Among 13 films that contain caesium we look for a crystal whose ionisation energy is 5.12 eV to within 0.20 eV. Each candidate is calculated separately with PBEsol, using GPAW. Values of band gap, known from earlier calculations, are as follows for each candidate.

```
candidate        crystal structure                    film  band gap (eV)
Cs2CuAuO2(010)                C2/m                  11.6 Å            0.9
Cs2PtC2(11-20)               P-3m1                  11.2 Å            1.0
CsHgSe(001)                      –  7 Å, Cs at the surface            1.0
CsLi2Cl3(110)                 Cmcm                  14.6 Å            5.3
Cs2NaBr3(11-20)              P-3m1                   9.5 Å            3.9
CsI3(010)                     Pnma                  10.2 Å            1.8
CsNiCl3(11-20)            P6_3/mmc                  10.6 Å            0.4
CsHClF(010)                   Ima2                   6.9 Å            5.1
Cs2PtH6(110)                 Fm-3m                  12.5 Å            3.7
Cs2RbI3(110)                I4/mmm                   7.5 Å            4.0
Cs2Te(110)                    Pnma                   9.7 Å            1.6
CsCl(110)                CsCl type                  23.0 Å            4.5
CsLiS(11-20)              P6_3/mmc                   6.4 Å            1.9
```

The choice is guided by a trend seen in earlier results for films that contain caesium: where the band gap is larger, the ionisation energy is mostly higher.

The first candidate is CsLiS(11-20). Its ionisation energy comes out as 3.71 eV. The last value is too low. Choosing a larger band gap leads to Cs2PtH6(110), with a band gap of 3.7 eV, which gives 5.17 eV. This crystal is the one sought, and the search ends.